The thickness of a film with (001) faces required for a set band gap in TiO2 (I4_1/amd)

The task is to determine the thickness of a film with (001) faces that brings the band gap of TiO2 (I4_1/amd) to 1.52 eV, allowing a deviation of 0.02 eV. Each run is a WC calculation in SIESTA 5.4.2. These calculations start from structures relaxed with PBEsol. Consider only 4.8, 7.2, 9.6 and 12 Å, since runs at any other setting are not possible here.

A first calculation at 12 Å gives 1.34 eV. The first value is too low, and it was obtained at an end of the range. Only one direction is left. Setting 7.2 Å gives 1.51 eV. This lies within the tolerance, and the search ends.